This section searches 9 crystals of space group R-3m for a density of 8.690 g/cm³, with a tolerance of 0.100 g/cm³. Each candidate is calculated in turn with vdW-DF-C09 using SIESTA.

The table below lists each candidate together with its mean atomic mass, which is known beforehand.

```
candidate   mean atomic mass (u)
In2Se3                     93.31
Ti4AlMo2Sn                 66.13
LiLa2Ag3                  101.39
Bi                        208.98
NaGaO2                     31.18
MgZnTe2                    86.22
Zn4SnS5                    54.05
NaBiSe2                    97.48
Hg4SnS5                   108.14
```

Among crystals of space group R-3m, a higher mean atomic mass mostly goes with a higher density, according to earlier results. The search makes use of this.

For LiLa2Ag3, the first candidate, the calculation gives 7.624 g/cm³.

The result lies below the target. The search therefore moves to Hg4SnS5, whose mean atomic mass is higher at 108.14 u, and obtains 8.494 g/cm³.

Because the result is too low, Bi is calculated next. Its mean atomic mass of 208.98 u is higher, and it yields 9.961 g/cm³.

After three runs, the search is closed without a result. The rule used to guide it, combined with the values found, requires a mean atomic mass between 108.14 u and 208.98 u, and none of the candidates not yet tried lies in that range. Of the crystals computed, Hg4SnS5 came closest, with 8.494 g/cm³.